The question is which biaxial strain in the (0001) plane gives La2Zn2CoNi7 (P-6m2) a maximum atomic spin moment of 1.05 μB, within 0.01 μB. Runs at several settings with PBEsol in VASP answer it. For reference, the available settings are 0, +1, +2 and +3 %, and no others.

We begin at 0 %, which gives 0.96 μB. Since the first run already used the outermost setting and fell short, only one side of the range is left to try. With +2 %, the value comes out at 1.13 μB. A linear estimate based on the two most recent runs points to about +1.1 %. Running at the nearest setting, +1 %, gives 1.05 μB. The value is now close enough to 1.05 μB, and the search ends after three runs.